Determination of the share of C replaced by Si at which C (diamond) attains a specified bulk modulus

This entry documents a search for the share of C replaced by Si at which C (diamond) attains a bulk modulus of 220 GPa (tolerance 20 GPa), using PBEsol in VASP 6.6.1. Calculations are available only at the following settings: 0, 12.5, 50, 87.5 and 100 %.

The run at 12.5 %, the first of the series, gives 349 GPa.

This is above the target. Since one run does not show which direction to take, a second run is made at 50 %, giving 221 GPa.

With 221 GPa at 50 %, the target of 220 GPa is met. In total, two runs were required.